### Locating a target density among crystals of two elements

One candidate at a time, the density of 10 crystals of two elements is calculated with PBE+rVV10L in VASP until one lies within 0.4 g/cm³ of 12.4 g/cm³.

The following table gives the mean atomic mass of each candidate, which is already known.

```
candidate	structure	mean atomic mass (u)
MoN	NiAs type	54.98
GaN	zinc blende	41.87
Al2Pt	antifluorite	83.01
AsP4	I4/mmm	39.76
SiC	wurtzite	20.05
WGe2	I4/mmm	109.70
CrO3	Ama2	25.00
HgO	P3_121	108.29
FePt	P4/mmm	125.46
LaP	rock salt	84.94
```

For crystals of two elements, earlier results point to a link: a higher mean atomic mass usually comes with a higher density. The search uses this as a guide.

1. For HgO, the first candidate, the density comes out as 10.5 g/cm³.
2. The value lies below the target, so the search turns to a higher mean atomic mass and takes FePt, at 125.46 u. This gives 15.0 g/cm³.
3. Linear estimation from the last two results suggests a mean atomic mass of about 115.54 u. With 109.70 u, WGe2 is the nearest candidate left. It yields 11.8 g/cm³.

Here the screening comes to an end with no hit. The rule behind the search, together with the results so far, calls for a mean atomic mass between 109.70 u and 125.46 u, and the list of untried candidates holds none in that range. With 11.8 g/cm³, the value for WGe2 was the closest.